# Formation energy of KAu4Sn2 (I4/mcm) as a function of share of Sn replaced by Ge

I ran PBE in VASP 6.6.1 to find the share of Sn replaced by Ge at which KAu4Sn2 (I4/mcm) reaches a formation energy of -0.148 eV/atom. The tolerance was 0.006 eV/atom. Any run would have to use one of 0, 25, 50, 75 and 100 %.

Starting at 50 %, I got -0.183 eV/atom.

That is too low. One run doesn't show which way to go, so I made a second one at 0 %. It gives -0.249 eV/atom.

A linear estimate through the last two runs points to about 77 %. 75 % is the nearest setting available, and it gives -0.152 eV/atom.

That is close enough to the target of -0.148 eV/atom, and I stopped there.